From a set of 13 crystals of space group Imma that contain cobalt, a crystal with a density of states near the Fermi level of 1.230 states/eV per atom, allowing a deviation of 0.030 states/eV per atom, is to be found. Each candidate is calculated individually in VASP at the PBEsol level. The candidates are listed below together with their mean atomic mass, which is known beforehand.

| candidate | mean atomic mass (u) |
|---|---|
| HfMnCo | 97.45 |
| CoIrMo | 115.70 |
| NbCoCu | 71.80 |
| YMnCo | 67.59 |
| TaCoIr | 144.03 |
| MnCoIr | 102.03 |
| CoIrW | 145.00 |
| FeCoB2 | 34.10 |
| NbCoRu | 84.30 |
| LaCoO3 | 49.17 |
| TiMnCo | 53.91 |
| FeCo | 57.39 |
| CeCoRu | 100.04 |

Among crystals of space group Imma that contain cobalt, earlier results show that the density of states near the Fermi level is mostly higher where the mean atomic mass is higher. The candidates are chosen with this in mind.

The search starts with YMnCo, which gives 1.035 states/eV per atom.

The last result falls short of the target. A candidate with a higher mean atomic mass is therefore calculated: HfMnCo (97.45 u), which yields 1.127 states/eV per atom.

Drawing a straight line through the last two points, the target should sit near a mean atomic mass of 130.88 u. TaCoIr is nearest among those left, with 144.03 u, and comes out at 1.274 states/eV per atom.

The last result exceeds the target. A candidate with a lower mean atomic mass is therefore calculated: CoIrMo (115.70 u), which yields 1.330 states/eV per atom.

The result for CoIrMo moved away from the target, contrary to the rule of thumb, which shows that the mean atomic mass is not the only factor. The search is continued. A lower mean atomic mass is sought in the next candidate because the last result lies above the target. This leads to MnCoIr, with 102.03 u, which gives 1.221 states/eV per atom.

This crystal is therefore accepted as the one looked for, and the search is concluded.